This search concerns SiGe (zinc blende). We want the thickness of a hydrogen-capped film with (110) faces at which its electron affinity is 3.362 eV, within 0.030 eV. All runs use PBE in CP2K. The available settings are 3.9, 5.9, 7.9 and 9.8 Å. No other values can be used.

At 5.9 Å, the first run gives 3.127 eV. This is too low. One run does not show which way to go. So we make a second run at 9.8 Å. It gives 3.347 eV. The result is within the tolerance. The search is done.